**Picking one of the crystals that contain nickel by its transverse speed of sound**

Here we ask which of 11 crystals that contain nickel comes within 0.080 km/s of a transverse speed of sound of 1.792 km/s. Calculations with PBEsol in VASP 6.6.1 are run for one candidate after another. Earlier calculations give us a starting point: the volume per atom of each candidate, shown in the table below.

```
candidate      structure  volume per atom (Å³)
ScAl2Ni3           P-3m1                12.856
Al2NiRh           P4/mmm                12.476
MnNiAs2O6            R3m                11.803
FeNiSb      half-Heusler                15.947
K4NiPdAs4           C2/m                26.634
YNi2         cubic Laves                14.709
Li2NiO2             Immm                 9.184
Al3NiRhRu           P4mm                12.717
Ni4SiGeO8          F-43m                 9.528
NiP2                Pa-3                13.106
ZrHfNi4Si4          Cmmm                13.322
```

Among crystals that contain nickel, a larger volume per atom usually goes with a lower transverse speed of sound, according to earlier results. This helps us decide which candidate to try next. We begin with Al3NiRhRu, which gives 3.876 km/s. That is too high, so next we take a crystal with a larger volume per atom: K4NiPdAs4, whose volume per atom is 26.634 Å³. It gives 1.837 km/s. With that, this crystal meets the target of 1.792 km/s, and no further candidates need checking.